A crystal with a target band gap among crystals of space group I-42m

The question is which of 11 crystals of space group I-42m has a band gap of 2.89 eV, within 0.10 eV. The band gap is calculated with r2SCAN in VASP 6.6.1, one candidate at a time. These values rest on structures relaxed with PBEsol.

Below is the mean atomic mass of each candidate, which is already known.

| candidate | mean atomic mass (u) |
|---|---|
| CaLi2PbO4 | 41 |
| LaYFe2O6 | 44 |
| NaAg2BiTe4 | 120 |
| Zr3GeO8 | 40 |
| HfAl2PbO6 | 54 |
| NiCu2SnS4 | 54 |
| NaHf2BiO6 | 68 |
| CoCu2SnSe4 | 78 |
| CoCu2PbSe4 | 89 |
| ZrZnCu2Se4 | 75 |
| HfTi3O8 | 38 |

For crystals of space group I-42m, earlier results show a smaller band gap mostly in those with a higher mean atomic mass. The search follows this. The first candidate is HfAl2PbO6, with a band gap of 2.76 eV. Below the target. LaYFe2O6 has a lower mean atomic mass, 44 u, and gives 0.00 eV. Contrary to expectation from mean atomic mass, the result for LaYFe2O6 lies further from the target. The search continues with another candidate. Since the value is too low, the next choice is HfTi3O8, whose mean atomic mass is lower at 38 u. The result is 2.94 eV. This is the crystal I was looking for, so the search ends here.